Here is how I found the biaxial strain in the (001) plane at which HfO2 (I4_1/amd) has a band gap of 4.439 eV, to within 0.010 eV. All runs were done with PBEsol in FLEUR. I should add that I can only run the calculations at -1, -0.5, 0, +0.5 and +1 % and at nothing in between.

My starting point was +1 %, and the result there was 4.261 eV. Since the starting run sat at the extreme end of the range and its result was already too low, the search could only move the other way. I tried +0.5 % next and got 4.315 eV. A straight line through the last two runs reaches the target at about -0.65 %, and the nearest setting available is -0.5 %, which gave 4.433 eV. Since this lies within the tolerance, the search was complete after three runs.